Defect formation energy across point defects in crystals that contain nitrogen: searching for a target value

We have 12 point defects in crystals that contain nitrogen and want the one whose defect formation energy is 3.62 eV, give or take 0.20 eV. Each candidate is calculated separately with PET-OMAD-S in UPET 0.3.1.

The outward shift of the neighbours of every candidate is available from previous calculations, listed below.

| candidate | crystal structure | defect | mean outward shift of neighbours (Å) |
|---|---|---|---|
| HfTi3CN | Amm2 | C-on-N antisite, cell of 24 atoms | 0.020 |
| WMoN2 | Pmm2 | Mo vacancy (site 1 of 2), cell of 31 atoms | 0.053 |
| ZrHfTiN3 | Imm2 | N vacancy (site 1 of 3), cell of 29 atoms | 0.047 |
| ZrHfTi4N6 | C2/m | Hf-on-Ti antisite (site 1 of 2), cell of 24 atoms | 0.036 |
| Nb2CN | P3m1 | C vacancy, cell of 35 atoms | 0.001 |
| AlGa2N3 | Cmc2_1 | N vacancy (site 1 of 3), cell of 23 atoms | -0.037 |
| TaNbN2 | Pmm2 | Nb-on-Ta antisite (site 2 of 2), cell of 24 atoms | 0.014 |
| Zr2Hf2CN3 | P-6m2 | N-on-C antisite, cell of 32 atoms | 0.002 |
| Zr4HfCN4 | R-3m | N vacancy (next to 3 Hf and 3 Zr), cell of 29 atoms | 0.055 |
| HfTi2N3 | I4/mmm | Ti-on-Hf antisite, cell of 30 atoms | -0.032 |
| Hf2CN | P4/mmm | Hf vacancy (next to 2 C and 4 N), cell of 31 atoms | 0.089 |
| Sc3AlN4 | C2/m | N vacancy (next to 2 Al and 4 Sc), cell of 47 atoms | 0.090 |

A rule of thumb from earlier work on point defects in crystals that contain nitrogen: where the outward shift of the neighbours is larger, the defect formation energy is mostly higher. This guides the choice here.

Starting with the Ti-on-Hf antisite in HfTi2N3, the result is -0.05 eV. The result is below the target, so I moved to a crystal with a larger outward shift of the neighbours, namely the Hf-on-Ti antisite in ZrHfTi4N6 (0.036 Å). That gives 0.10 eV. That is too low, so the next candidate should have a larger outward shift of the neighbours: the N vacancy in Sc3AlN4, with 0.090 Å. It gives 3.52 eV. The N vacancy in Sc3AlN4 gives 3.52 eV, which meets the target of 3.62 eV, in three runs.